The aim of this series of runs is to find the biaxial strain in the (0001) plane at which the volume per atom of AlGaO3 (R3m) reaches 9.679 Å³, within 0.030 Å³. Each run is a PBE+D4 calculation in CP2K. The settings available for runs are -2, -1, 0, +1 and +2 %, and each run uses exactly one of them.

At 0 %, the starting point, the calculation yields 9.828 Å³.

The value so far was too high, and since stretching a crystal usually gives it more volume, the search moved to -1 %, which gave 9.684 Å³. The result falls within the tolerance around the target 9.679 Å³, which ended the search after two runs.